The question is which share of P replaced by As brings the band gap of BP (wurtzite) to 0.811 eV within 0.006 eV. It is answered by runs with LDA in GPAW. Results can be obtained at 0, 25, 50, 75 and 100 % only.

The search starts at 25 %. The result is 0.822 eV.
The result lies above the target. The direction is not yet known from a single run. A second run at 50 % gives 0.917 eV.
The step went the wrong way. Next is 0 %, on the opposite side. It gives 0.790 eV.
Neither 0 % nor 25 % gives a result within the tolerance. They are neighbours, and 0.811 eV lies between their results. The nearest is 25 %, with 0.822 eV. A straight line between the two reaches the target at about 16 %.